We want to know the biaxial strain in the (110) plane for which the volume per atom of AlSb (zinc blende) comes to 29.76 Å³ within 0.06 Å³. Calculations with PBEsol, carried out in CP2K 2026.2, will tell us. Only -1.5, -0.75, 0, +0.75 and +1.5 % are available as settings for the runs, and any answer must be chosen from among them.

The first calculation, at 0 %, yields 30.11 Å³.

Our current result is too high, and we know that stretching a crystal usually gives it more volume. This tells us which side of the range to search, and the next run, with −0.75 %, gives 29.80 Å³.

That is close enough to the target of 29.76 Å³, and the search stops after two runs.